### Selecting from crystals that contain indium by band gap

Which of 8 crystals that contain indium has a band gap of 1.0 eV, within 0.1 eV? The band gap is calculated with revTPSS in VASP, one candidate at a time. The crystal structures were relaxed beforehand with PBE.

The table below gives the mean atomic mass of each candidate, known in advance.

| candidate | mean atomic mass (u) |
|---|---|
| In2CdSe4 (I-42m) | 93.99 |
| Ga2InSbAs2 (P3m1) | 87.64 |
| YSc4Ga2InN8 (C222) | 39.69 |
| Al2Ga3InP6 (Cm) | 46.98 |
| AlGa2In3P6 (Pm) | 58.06 |
| GaInSbN (R3m) | 80.08 |
| InAu (P3m1) | 155.89 |
| Al3InP4 (Amm2) | 39.96 |

Previous results for crystals that contain indium suggest a link: a higher mean atomic mass mostly comes with a smaller band gap. The choice of candidates follows this.

The first calculation, for GaInSbN, gives 0.0 eV.

The result is below the target. A crystal with a lower mean atomic mass is next, YSc4Ga2InN8 at 39.69 u, and it gives 1.2 eV.

The last two results, on a straight line, point to a mean atomic mass of about 46.42 u. Among those left, Al2Ga3InP6 is closest with 46.98 u. Its result is 1.5 eV.

For Al2Ga3InP6 the value went the wrong way, contrary to the rule of thumb. The mean atomic mass alone does not decide the outcome, and the search continues. Since the value is too high, AlGa2In3P6 is chosen next for its higher mean atomic mass, 58.06 u. It gives 1.1 eV.

This is the crystal the search was aiming for.